The target is a volume per atom of 31.45 Å³, within 0.60 Å³, and the candidates are 15 crystals that contain bismuth. Calculations with PBE+D3(BJ) in VASP are run for one candidate after another. The candidates are listed below together with their mean atomic mass, which does not need to be calculated.

```
candidate      structure  mean atomic mass (u)
BiSbS2Br2         Pmn2_1                    92
Nb2Bi2Te3Se5          Pm                   115
BiSbSe2Cl2        P2_1/m                    93
AgBiO2              P4mm                    87
Bi4BrCl3O4          I4mm                    91
BiSbPI              P3m1                   122
Bi4TeSeS4             Cm                   117
InBiSe3           P2_1/m                   112
BiSbTeSeS            R3m                   114
ScBi2SbTe3S3          Cm                   106
GeSnBi2Sb2Te8         Cm                   134
BiSb3S6               Cm                    77
VBiC2               P3m1                    71
BiIO              P4/nmm                   117
InBi2SbTe4Se2         Cm                   132
```

For crystals that contain bismuth, earlier results indicate that the volume per atom is mostly larger where the mean atomic mass is higher. The search uses this to decide which candidate to try.

Starting with ScBi2SbTe3S3, the calculated volume per atom is 27.92 Å³. Because the value is too low, the search turns to Bi4TeSeS4, which has a higher mean atomic mass (117 u). The calculation gives 27.44 Å³. The result for Bi4TeSeS4 moved away from the target, against the rule of thumb, so the mean atomic mass is not all that decides the outcome. The search continues. To bring the value up, the next candidate should have a higher mean atomic mass. The choice is GeSnBi2Sb2Te8, at 134 u, which gives 31.76 Å³. With this result inside the tolerance, the crystal is identified, and the workflow stops after three runs.